The band gap of SiGeO4 (Cmmm) as a function of biaxial strain in the (001) plane, with a search for a target value

The question is which biaxial strain in the (001) plane brings the band gap of SiGeO4 (Cmmm) to 2.847 eV within 0.020 eV. I calculate this with PBE+SOC in GPAW 26.7.0. The calculations start from structures previously relaxed with PBEsol. Only the settings 0, +0.8, +1.6 and +2.4 % can be calculated here.

My first run is at 0 % and yields 3.078 eV. At the extreme setting used first, the computed value is too high. The remaining settings lie on a single side, and +0.8 % is taken next. It gives 2.976 eV. A straight line through the last two runs reaches the target at about +1.81 %. The nearest available setting is +1.6 %, which gives 2.884 eV. Still short of the target, though on the right track, I continue to +2.4 % and obtain 2.802 eV. No setting meets the tolerance. The target of 2.847 eV lies between the results for +1.6 % and +2.4 %, which are neighbours, but neither is close enough. The closest is +1.6 % with 2.884 eV, and a straight line between the two results reaches the target at about +1.96 %.

Here is the complete set of runs, in the sequence in which I performed them.

```
strain (%)  band gap (eV)
0                   3.078
0.8                 2.976
1.6                 2.884
2.4                 2.802
```